At which strain along [100] under uniaxial stress does the volume per atom of AlInTeSe2 (Cm) reach 25.36 Å³? We allow a tolerance of 0.02 Å³ and find the answer with PBE+D3(BJ) calculations in VASP. We cannot choose any setting we like here. The only ones we can run are -0.75, 0, +0.75 and +1.5 %.

To start, we run the calculation at 0 %. It gives 25.47 Å³. Let us use what we know from physics. The current value is too high, and stretching a crystal usually gives it more volume. That points us toward −0.75 %, and the calculation gives 25.36 Å³. This is close enough to the target of 25.36 Å³, so the search ends after two runs.